The question is which of 11 crystals of space group P3m1 comes within 0.010 states/eV per atom of a density of states near the Fermi level of 0.549 states/eV per atom. Calculations with rVV10 in the unnamed plane-wave code check one candidate at a time.

The mean atomic mass of every candidate is already known:

| candidate | mean atomic mass (u) |
|---|---|
| Si3Ge2SnC2 | 47 |
| SiPb3C2 | 112 |
| Si2Ge2PbC | 70 |
| Sn2TeSe2S | 93 |
| Re2TeSe2S | 115 |
| TiC | 30 |
| TiWTe2S2 | 92 |
| SiSn3C2 | 68 |
| SiGe3C2 | 45 |
| HfTiTe2Se2 | 107 |
| ReWTe2Se2 | 131 |

In crystals of space group P3m1, a higher mean atomic mass usually comes with a higher density of states near the Fermi level, according to earlier results. The search relies on this. The search begins with Si2Ge2PbC, whose density of states near the Fermi level is 0.260 states/eV per atom. That is too low, so the next candidate has a higher mean atomic mass: ReWTe2Se2, at 131 u. It gives 0.551 states/eV per atom. This is the crystal sought. The search takes two runs in all.